This search runs through 13 crystals that contain gallium to find a band gap of 1.810 eV, allowing 0.070 eV. Calculations with PBEsol in the unnamed plane-wave code are done for one crystal at a time. For each candidate, the mean nearest-neighbour distance is already available from previous calculations.

```
candidate,structure,mean nearest-neighbour distance (Å)
GaP,R-3m,2.287
YScGa6N8,C2/m,2.051
Zn3GaInO6,R3m,1.971
SrGa4,I4/mmm,2.712
Ga4Bi3Sb,I4mm,2.875
GaIn3P4,Cmmm,2.644
Ga3PN2,Cmc2_1,2.029
ScGaP2O8,P-4,1.599
GaInO3,R3c,1.978
AgGaS2,I-42d,2.342
ThGa2Ru2,I4/mmm,2.595
Mn2GaCo4Ge,R-3m,2.428
NbGaO4,I-4m2,1.963
```

For crystals that contain gallium, earlier results indicate that the band gap is mostly smaller where the mean nearest-neighbour distance is larger. This serves as a guide.

For the first candidate, ScGaP2O8, the calculated band gap is 5.030 eV. A value above the target calls for a larger mean nearest-neighbour distance. The choice is AgGaS2, whose mean nearest-neighbour distance is 2.342 Å, and its result is 0.928 eV. A straight line through the last two results puts the target at a mean nearest-neighbour distance of about 2.182 Å. Of the remaining candidates, GaP is nearest, with 2.287 Å. It gives 0.676 eV. The rule of thumb fails for GaP, whose result moved away from the target. The mean nearest-neighbour distance is therefore only a partial guide, and the search continues. Since the value is too low, the search moves to a smaller mean nearest-neighbour distance. GaInO3, with 1.978 Å, gives 1.702 eV. A straight line through the two most recent points reaches the target at a mean nearest-neighbour distance of roughly 1.945 Å. The nearest candidate left is NbGaO4, at 1.963 Å, and its result is 1.828 eV. This crystal fulfils the condition. The search ends after five runs.